Here is how I looked for the biaxial strain in the (001) plane that brings the band gap of LaCuSeO (P4/nmm) to 1.66 eV, within 0.01 eV. All runs used revPBE in PySCF. For the geometries, I used structures relaxed with PBEsol. Runs are possible at 0, +1, +2 and +3 % and at no setting in between.

First I tried 0 % and got 1.76 eV. After the first result came back too high at an end of the range, the search could only go one way. +2 % was next in line and returned 1.70 eV. From a linear estimate through the last two runs, the target should be at about +3.3 %. At +3 %, the nearest available setting, the result was 1.66 eV. This lands close enough to the target of 1.66 eV, and the search ended after three runs.